Finding a crystal with a wanted minimum direct gap among crystals of space group Cm

Goal of this workflow: among 15 crystals of space group Cm, find one whose minimum direct gap is within 0.100 eV of 1.176 eV. The candidates are calculated one at a time in VASP 6.6.1 at the PBE level.

Earlier calculations give the mean nearest-neighbour distance of all candidates, collected in the following table.

```
candidate	mean nearest-neighbour distance (Å)
Lu3GaO6	2.0454
Sc2AlGa3N6	2.0079
Ge2SnS3	2.5101
ZrHf2SiO8	1.8954
GeSnTe2	2.9340
Cd4Se3S	2.6303
Al2In3BP6	2.2984
MgZn3S4	2.3696
Al3Ga3In2N8	1.9474
CsLiH4SO5	1.4380
MgZn5Te6	2.6860
HfGePb2N4	2.0264
Al5GaP6	2.3806
Al2Ga3SbN6	1.9505
AlGa3In2P6	2.4093
```

Earlier results for crystals of space group Cm show that those with a larger mean nearest-neighbour distance mostly have a smaller minimum direct gap. This guides which candidate to try next.

To begin, we calculate ZrHf2SiO8 and obtain 3.716 eV.

Too high, so we pick a candidate with a larger mean nearest-neighbour distance. Cd4Se3S has 2.6303 Å and gives 0.613 eV.

A linear estimate from the last two results points to a mean nearest-neighbour distance of roughly 2.4970 Å. We take Ge2SnS3, at 2.5101 Å the nearest one left, and obtain 1.180 eV.

This crystal meets the target within the tolerance. The search took three runs in total.